Choice of the pressure for a prescribed change in volume per atom of Sr2CaTi3O9 (P4/mmm)

Objective: the pressure at which Sr2CaTi3O9 (P4/mmm) has a change in volume per atom of −1.51 %, to within 0.10 %. Method: PBEsol as implemented in VASP. Calculations are available only at the following settings: 1.5, 3, 4.5 and 6 GPa.

At 1.5 GPa, the initial calculation yields −0.78 %. An extreme setting was tried first. Its result was too high, which leaves only the settings on one side of it. Of these, 4.5 GPa is run next and gives −2.27 %. A straight line through the last two runs reaches the target at about 3.0 GPa. The nearest available setting, 3 GPa, gives −1.54 %. With −1.54 % at 3 GPa, the search ends after three runs.